### Selection of a crystal by effective hole mass from crystals of space group Amm2

Calculations with PBEsol in VASP 6.6.1 are made for one candidate at a time, to find which of 14 crystals of space group Amm2 has an effective hole mass of 0.42 mₑ within 0.05 mₑ.

For each candidate, the band gap from earlier calculations is shown in the table.

```
candidate     band gap (eV)
KYHf2O6                 4.0
KLaHf2O6                3.5
Cs2CdSnBr5Cl            0.5
Be3CdSeS3               1.4
Sc3Al2GaN6              1.5
AlGa3P4                 1.4
Zr2TiPb3O9              2.6
Zn3HgTe4                0.5
MgPbO2                  0.7
Zn3CdSeS3               1.0
KScHf2O6                3.5
Al2Ga2AsP3              1.2
Zr2TiSn3O9              1.9
PbPN3                   0.3
```

Earlier results for crystals of space group Amm2 show that a larger band gap mostly goes with a larger effective hole mass. This is used to guide the choice.

The search starts with Zr2TiPb3O9, giving 0.54 mₑ. As the value is too high, Sc3Al2GaN6 is calculated next, its band gap being smaller at 1.5 eV. The result is 0.40 mₑ. The crystal sought is thus found after two runs.